Our target is an ionisation energy of 6.09 eV for Bi2Se3 (single layer), within 0.01 eV, and the setting to vary is the biaxial strain in its plane. Each run is a PBE calculation in GPAW. Only certain settings are open to the calculations here, namely 0, +1, +2 and +3 %.

The opening run is made at +1 % and returns 6.01 eV. This is below the target, but one run alone cannot say in which direction to move. A second run at +3 % gives 6.09 eV. Close enough to the target of 6.09 eV, that result ends the search.